Find which of 13 crystals of three elements has a density of states near the Fermi level within 0.020 states/eV per atom of 0.152 states/eV per atom. Each candidate is calculated in turn, using LDA+U in GPAW. Structural relaxation had been carried out beforehand with PBEsol. Each candidate's mean atomic mass is already available and is listed here.

| candidate | structure | mean atomic mass (u) |
|---|---|---|
| InRuF4 | P-43m | 48.6 |
| TaVSe5 | Pm | 89.5 |
| CrTeO6 | P4mm | 34.4 |
| CrSO6 | P4mm | 22.5 |
| VWO4 | I-4m2 | 49.8 |
| VPbO3 | cubic perovskite | 61.2 |
| ZnCu3O4 | Pmm2 | 40.0 |
| VPbS3 | cubic perovskite | 70.9 |
| Mg3CuO4 | Pm-3m | 25.1 |
| CrReO6 | P4mm | 41.8 |
| MgFeO3 | R-3 | 25.6 |
| NaCoO2 | Pmmn | 28.5 |
| TaTeF2 | P4/mmm | 86.6 |

Among crystals of three elements, a higher mean atomic mass has mostly gone with a higher density of states near the Fermi level in earlier results, and we use this to choose.

Starting with TaVSe5, the calculated density of states near the Fermi level is 0.551 states/eV per atom. Too high, so VWO4 is tried next, with its lower mean atomic mass of 49.8 u. Result: 0.308 states/eV per atom. From the last two results, a straight line places the target at about 24.3 u in mean atomic mass. We take Mg3CuO4 (25.1 u) and obtain 0.165 states/eV per atom. That matches the target within the tolerance, and the search is complete after three runs.